At which strain along [110] under uniaxial stress does the density of Fe (bcc) attain 8.83 g/cm³, within a tolerance of 0.01 g/cm³? This question is addressed by LDA calculations in VASP 6.6.1. The set of settings at which runs were possible comprises 0, +0.75, +1.5 and +2.25 % and no others.

The search starts at 0 % and returns 8.92 g/cm³.

The current value is too high. As stretching a crystal usually lowers its density, the appropriate next setting is +0.75 %, for which the calculation returned 8.89 g/cm³.

A straight line through the last two runs reaches the target at approximately +2.25 %. The nearest available setting, +2.25 %, gives 8.83 g/cm³.

The result agrees with the target of 8.83 g/cm³ within the tolerance, which concludes the search.